Finding the right strain along [100] under uniaxial stress for a chosen volume per atom in SiSn (Imm2)

At which strain along [100] under uniaxial stress does the volume per atom of SiSn (Imm2) reach 27.422 Å³, to within 0.020 Å³? Calculations with GFN1-xTB in tblite can answer that. The calculations can only be run at a fixed set of settings: -2, -1, 0, +1 and +2 %.

At -2 %, the starting point, the result is 27.026 Å³. The result so far is too low, and physics points the way: stretching a crystal usually gives it more volume. Moving accordingly to -1 % gives 27.127 Å³. A straight line through the last two runs reaches the target at about +1.9 %. The nearest available setting is +2 %, which gives 27.432 Å³. With that, the target of 27.422 Å³ is met within the tolerance after three runs.